### Search over share of Sb replaced by As for a set density in BaMg2Sb2 (P-3m1)

Runs with PET-OMAD-S in UPET 0.3.1 are used to pin down the share of Sb replaced by As at which the density of BaMg2Sb2 (P-3m1) equals 4.21 g/cm³, to within 0.01 g/cm³. Worth bearing in mind that runs are limited to 0, 25, 50, 75 and 100 %.

At 0 % the calculation returns 4.51 g/cm³. As the opening run used the end-most setting and the result was too high, the search can only go one way from here. 25 % gave 4.45 g/cm³. Right direction, too short a step. Moving on to 75 % gives 4.30 g/cm³. Going the right way, though not yet far enough. At 100 % the result is 4.21 g/cm³. That is within the tolerance of the target, so the search stops here after four runs.